The effective hole mass of crystals of two elements and a search for a chosen value

I tried to identify which of 10 crystals of two elements has an effective hole mass matching 0.404 mₑ within 0.040 mₑ. For this I ran r2SCAN calculations in GPAW, one candidate at a time.

The table below lists the band gap of each candidate, taken from earlier calculations.

| candidate | structure | band gap (eV) |
|---|---|---|
| HfO2 | Pca2_1 | 4.9 |
| TlBr | Cmcm | 2.5 |
| GeO2 | rutile | 2.3 |
| NaBr | rock salt | 5.0 |
| SiGe2 | I-4m2 | 0.7 |
| BeSe | wurtzite | 3.7 |
| Si5Ge | P-3m1 | 0.6 |
| SrCl2 | fluorite | 5.9 |
| Si13Ge | Cm | 0.8 |
| SrH2 | fluorite | 1.3 |

I chose the next candidate based on earlier results for crystals of two elements, where a larger band gap usually comes with a larger effective hole mass. The search started with BeSe, whose effective hole mass turned out to be 0.456 mₑ. Because the result was too high, I looked for a smaller band gap and chose GeO2 at 2.3 eV. I got 1.302 mₑ. The result for GeO2 moved away from the target, against the rule of thumb, so the band gap is clearly not all that matters. I continued the search anyway. To bring the result down, I went to SiGe2, which has a smaller band gap (0.7 eV). Its result was 0.127 mₑ. Using the last two results for a linear estimate, I expected the target at a band gap of about 1.1 eV. Among the remaining crystals, SrH2 with 1.3 eV was the nearest, and its result was 0.382 mₑ. That meets the target of 0.404 mₑ within the tolerance, so this is the crystal I wanted, found after four runs.